# Searching crystals of space group P-1 for a chosen band gap

Candidate by candidate, LDA calculations in SIESTA 5.4.2 test 14 crystals of space group P-1 for a band gap within 0.10 eV of 2.65 eV. The table below shows the mean nearest-neighbour distance of every candidate, taken from earlier calculations.

| candidate | mean nearest-neighbour distance (Å) |
|---|---|
| HfSi2GeO8 | 1.801 |
| Pb2SeS | 2.965 |
| Y2Sc4AlInN8 | 2.203 |
| TaNbW2Si8 | 2.617 |
| MnReS4 | 2.267 |
| ZnSn3O4 | 2.086 |
| Hf2SiGeO8 | 1.851 |
| MgZnBr3Cl | 2.553 |
| ZrHf2PtS8 | 2.458 |
| HfSiGePbO8 | 1.863 |
| Sn5PbO8 | 2.097 |
| Zn3CdSe4O12 | 1.854 |
| Zr2HfTiO8 | 1.995 |
| MoTe4Br | 2.774 |

For crystals of space group P-1, earlier results link the two properties in opposite directions: where the mean nearest-neighbour distance is larger, the band gap is mostly smaller. That pattern steers the search.

First up is ZnSn3O4, yielding 0.78 eV.

Since the value lies below the target, we choose HfSi2GeO8 for its smaller mean nearest-neighbour distance, 1.801 Å. Its result is 2.56 eV.

This is the crystal the search is after, found after two runs.